This section searches 11 crystals that contain tin for one with a density of states near the Fermi level of 0.37 states/eV per atom, to within 0.01 states/eV per atom. Candidates are calculated one at a time with rVV10 in VASP. The crystal structures used here had been relaxed beforehand with PBEsol.

The known values of the mean atomic mass for the candidates are collected in the following table.

```
candidate,structure,mean atomic mass (u)
PtSn4,Ccce,134.0
VGeSn,Fdd2,80.8
ZnCuSn2O6,R3,46.2
CoAu2Pd3Sn2,Pmm2,126.2
Au3PtSn4,P2/m,157.6
Cu3PtSn4,P2/m,107.6
GaFe4Os2Sn,Amm2,99.0
Ag3PtSn4,P2/m,124.2
CuAu2Pd3Sn2,Pmm2,126.8
Li3PtSn4,P2/m,86.3
NiAu2Pd3Sn2,Pmm2,126.2
```

Earlier results suggest a useful rule for crystals that contain tin: where the mean atomic mass is higher, the density of states near the Fermi level is mostly lower. The search followed this rule in choosing candidates.

The first candidate is PtSn4, and its density of states near the Fermi level comes out as 0.34 states/eV per atom. The value falls short of the target, and the search therefore moves to a lower mean atomic mass. For CuAu2Pd3Sn2, with a mean atomic mass of 126.8 u, the result is 0.37 states/eV per atom. Since this lies within the tolerance, the crystal in question is the one sought, and the search stops after two runs.